Among 11 crystals of four elements, the search is for one with a volume per atom of 10.18 Å³ within 0.50 Å³, using WC calculations in SIESTA, one candidate at a time. The table below lists the mean atomic mass, already known, for each candidate.

```
candidate	mean atomic mass (u)
MnFe2Ni8Pt (Pmmm)	69.3
Zn5HgTe3Se3 (P3m1)	95.6
ZnAu2SnO4 (P-3m1)	80.3
CrW2MoC4 (Cm)	70.5
ZrHfPb2O6 (P4/mmm)	78.0
Ta2Au2P3Cl3 (Amm2)	95.5
Ga2AgAsS2 (I-4m2)	64.4
ZrHf2SiO8 (Pmm2)	50.4
InNi2AgSb (P3m1)	92.4
HfTiCN (C2/m)	63.1
Sr2MnCoO5 (P4/mmm)	41.0
```

In earlier results for crystals of four elements, the volume per atom is mostly larger where the mean atomic mass is higher. This is used to choose the next candidate.

For HfTiCN, the first candidate, the volume per atom comes out as 10.91 Å³.

With the result too high, ZrHf2SiO8 is chosen for its lower mean atomic mass of 50.4 u. It yields 10.53 Å³.

Its value matches the target of 10.18 Å³ within the tolerance, so the search ends here.